# Screening crystals of four elements for a chosen value of the shear modulus

Calculations with MACE-MPA-0+D3(BJ) in MACE 0.3.16 are used, one candidate at a time, to find which of 13 crystals of four elements has a shear modulus of 136.46 GPa to within 4.00 GPa.

Listed in the following table is the mean nearest-neighbour distance of each candidate, as obtained in earlier calculations.

| candidate | structure | mean nearest-neighbour distance (Å) |
|---|---|---|
| YScAl2O6 | P-3m1 | 1.9243 |
| SiGeSn2O8 | P2_1 | 1.8778 |
| VCu3Se3S | R3m | 2.2908 |
| Sr2YFeO6 | Fm-3m | 2.1067 |
| ZnCdSeS | R3m | 2.4140 |
| Mg2Hg4Te3Se3 | P3m1 | 2.6916 |
| BiSb3Te3Se3 | Cm | 2.9481 |
| Si2GeSnO8 | Pmmm | 1.8452 |
| LaLuY2O6 | Cm | 2.2393 |
| Ga4TeSe2S | Cm | 2.4458 |
| Sb3AsTe4Se2 | R3m | 2.9143 |
| Na2Sb2Te3Se | Pm | 2.9928 |
| Ga3In3Sb4P2 | Cm | 2.5393 |

As earlier results for crystals of four elements show, those with a larger mean nearest-neighbour distance tend to have a lower shear modulus, which serves as a guide in choosing candidates.

First, Sb3AsTe4Se2 is calculated, giving a shear modulus of 19.11 GPa. The result is too low, so the next candidate should have a smaller mean nearest-neighbour distance: Si2GeSnO8, at 1.8452 Å, which gives 137.09 GPa. The tolerance is satisfied, which identifies this crystal as the one the search was looking for.